To find a crystal with a band gap of 4.6 eV, within 0.2 eV, candidates from a set of 9 crystals of four elements are calculated one by one. The calculations use r2SCAN0 in the unnamed plane-wave code. All crystal structures in this set come from an earlier relaxation with rVV10.

Each candidate's mean atomic mass was available from the start and is listed below.

```
candidate	structure	mean atomic mass (u)
ScGe2SbS5	P3m1	52
GeSb2Te2Se2	R3m	104
MgMnBr2Cl2	C2/m	52
MnZnBr2Cl2	C2/m	59
MnNiBr2Cl2	C2/m	57
MnCoBr2Cl2	C2/m	57
GeBi2Te2Se2	R3m	129
ScGe2SbTe5	P3m1	106
ScGe2SbSe5	P3m1	79
```

Within crystals of four elements, previous results show an opposite trend between the two properties: as the mean atomic mass increases, the band gap mostly decreases. The next candidate is chosen with this in mind.

For the first candidate, ScGe2SbTe5, the calculation gives 1.2 eV.

The last result is too low, so a crystal with a lower mean atomic mass is next: MnNiBr2Cl2, whose mean atomic mass is 57 u. It gives 4.5 eV.

This crystal fits the search, and no further candidates are needed.